### Screening crystals that contain platinum for mean nearest-neighbour distance

Exercise: which of 10 crystals that contain platinum has a mean nearest-neighbour distance of 2.54 Å, within 0.01 Å? The mean nearest-neighbour distance is calculated one candidate at a time with PBE+D3(BJ) in the unnamed code. Known values of the mean atomic mass for the candidates are as follows.

| candidate | structure | mean atomic mass (u) |
|---|---|---|
| PtSnTe4 | C2/m | 137.36 |
| PtSn2Se6 | R-3 | 100.70 |
| ZrPt3Se7S | P3m1 | 105.11 |
| VPtSe3S | P3m1 | 85.83 |
| HfPtSe4 | P-3m1 | 114.91 |
| PdPtCl4 | Pc | 73.88 |
| Pt2TeSe3 | P3m1 | 125.78 |
| ZrPtS4 | C2/m | 69.09 |
| PtSe2 | P6_3/mmc | 117.67 |
| NbPtSe3S | P3m1 | 92.83 |

Among crystals that contain platinum, a higher mean atomic mass mostly goes with a larger mean nearest-neighbour distance, according to earlier results. The search uses this rule.

Start with HfPtSe4. The result is 2.59 Å. The result exceeds the target. We therefore choose ZrPt3Se7S, whose mean atomic mass is lower (105.11 u), and obtain 2.54 Å. Since this agrees with the target 2.54 Å, the crystal sought has been found.